For ZrTaW2Si8 (C222) I wanted the strain along [100] under uniaxial stress at which the mean nearest-neighbour distance reaches 2.549 Å, within 0.001 Å. I searched for it with PBEsol calculations in VASP 6.6.1. The settings are limited to -3, -2, -1 and 0 %, so any run has to use one of them.

My first run was at 0 %. It gave 2.528 Å. The first run, made at the limit of the available settings, produced a value that was too low. All remaining candidates therefore lay on one side of it, and of these I took −2 %, which gave 2.543 Å.

Drawing a straight line through the last two results, I expected the target near −2.8 %. The closest setting I could use was −3 %, which gave 2.549 Å. Since this lies within the tolerance, no further runs were needed. The search took three runs in total.